# Volume per atom of NiO (R-3m) as a function of strain along [1-100] under uniaxial stress

We determine, with rigid-ion Morse in LAMMPS, the strain along [1-100] under uniaxial stress at which NiO (R-3m) attains a volume per atom of 9.28 Å³ to within 0.01 Å³. Calculations are available only at -2, -1, 0, +1 and +2 %.

The run at 0 % returns 9.19 Å³.

The result so far is too low. Given that stretching a crystal usually gives it more volume, +2 % is run next and yields 9.29 Å³.

This satisfies the tolerance, and the search is complete after two runs.

Interpolation between the runs places exactly 9.28 Å³ at about +1.80 %.